Selecting from crystals of four elements by formation energy

We look among 8 crystals of four elements for one with a formation energy of -1.355 eV/atom, within 0.090 eV/atom. The formation energy is calculated for one candidate at a time, with PBE in GPAW 26.7.0.

We already know the mean atomic mass of all candidates. The table shows it.

| candidate | mean atomic mass (u) |
|---|---|
| HfGaNi2As (I4mm) | 88 |
| MnFeCoPt (Amm2) | 91 |
| CdHgSeS (P222_1) | 106 |
| HfTiWN3 (P3m1) | 75 |
| CdSnTeSe (P3m1) | 109 |
| SrTi2SnO6 (P4mm) | 40 |
| LaTi2AgO6 (P4/mmm) | 44 |
| Sc2GeSeS3 (Imm2) | 48 |

The choice follows a trend from earlier results for crystals of four elements: where the mean atomic mass is higher, the formation energy is mostly higher.

First, SrTi2SnO6: the formation energy is -2.662 eV/atom. Since the value is too low, we try HfTiWN3. Its mean atomic mass of 75 u is higher. The result is -1.050 eV/atom. Since the value is too high, we try Sc2GeSeS3. Its mean atomic mass of 48 u is lower. The result is -1.310 eV/atom. The result is close enough to -1.355 eV/atom, so this is the crystal looked for.